For SnSeS (single layer), I searched for the biaxial strain in its plane that gives a band gap of 0.879 eV, within 0.010 eV. The runs used PBE in FLEUR. Before these calculations, the structures were relaxed with PBEsol. The runs are limited to -1.2, 0, +1.2 and +2.4 %.

At +2.4 %, the first result is 1.113 eV. Since the first run already used a setting at the end of the range, there was nowhere to go but back. Its value had been too high. I moved to +1.2 %. That run gives 1.048 eV. From the last two runs, a linear estimate gives about -1.9 %. The closest available choice is -1.2 %. The result there is 0.883 eV. That is close enough to the target of 0.879 eV, and I stopped there.